The task is to find which of 11 crystals of space group P4/mmm reaches a density of 3.3 g/cm³ ±0.4 g/cm³. Candidates are run one by one with rev-vdW-DF2 in CP2K 2026.2.

Each candidate's mean atomic mass is known in advance:

\begin{tabular}{lr}
\hline
candidate & mean atomic mass (u) \\
\hline
Ge2TeS & 76.2 \\
NaLiSc2Se4 & 54.5 \\
CuAu & 130.3 \\
Zn3SnS4 & 55.4 \\
SnPbSeS & 109.2 \\
Zn3SnSe4 & 78.8 \\
Zn3SnTe4 & 103.2 \\
CuW & 123.7 \\
YInN2 & 57.9 \\
Pb2TeSe & 155.2 \\
SiH2Se & 27.3 \\
\hline
\end{tabular}

The choice uses a trend from earlier results for crystals of space group P4/mmm: where the mean atomic mass is higher, the density is mostly higher too. Starting with Zn3SnS4: 4.9 g/cm³. Since the value is too high, the next candidate is SiH2Se, whose mean atomic mass is lower (27.3 u). Result: 3.3 g/cm³. It matches 3.3 g/cm³, which ends the search after two runs.